Finding the pressure that gives Sn (I4_1/amd) a chosen volume per atom

The goal is a volume per atom of 27.611 Å³ for Sn (I4_1/amd), with a tolerance of 0.200 Å³. We vary the pressure and calculate each case with PET-MAD-S 1.6 in UPET. Only a fixed set of settings can be run: 0, 2, 4, 6 and 8 GPa.

The search begins at 4 GPa, and this run gives 25.715 Å³. Here the result is too low. Since pressure lowers the volume per atom, we can tell where to look rather than guess. The next run uses 0 GPa, and it yields 27.584 Å³. This meets the target of 27.611 Å³ within the tolerance. The search took two runs.